Among 12 crystals that contain germanium, we look for one whose band gap is 1.9 eV, to within 0.1 eV. Each candidate is calculated in turn with MS2, using GPAW 26.7.0. All crystal structures were first relaxed with a different method, namely r2SCAN, and then used in these calculations.

Before any calculation, we have the mean atomic mass of each candidate, as listed below.

```
candidate	structure	mean atomic mass (u)
Cs2GeSnCl6	Pm	67
MgGeO3	R-3	29
Ga4GeSb2Te	Fmm2	90
Ga5GeSn2	P3m1	82
CsGeIBr2	Amm2	98
W3Si4Ge2	Fmm2	90
Sc2GeTe2Se2	I-4m2	82
Mg2GeSnO6	Cc	34
Zn2Ru4GeSn	P4/mmm	91
TiGe	NiAs type	60
SiGeSn2O8	Immm	39
GeBi2Te2Se2	I-4m2	129
```

Earlier results for crystals that contain germanium show that those with a higher mean atomic mass mostly have a smaller band gap. This guides the choice of the next candidate. The search starts with GeBi2Te2Se2. Its band gap is 0.0 eV. The value falls short, so we pick Zn2Ru4GeSn, whose mean atomic mass is lower at 91 u. It yields 0.0 eV. The result lies below the target. We therefore turn to a crystal with a lower mean atomic mass, namely TiGe (60 u), and obtain 0.0 eV. Since the value is too low, the next candidate is MgGeO3, with a lower mean atomic mass of 29 u. Its result is 4.4 eV. By a linear estimate the target should lie at a mean atomic mass of about 47 u. No remaining candidate is closer than SiGeSn2O8, at 39 u, and its result is 1.9 eV. This crystal satisfies the search, which ends here after five runs.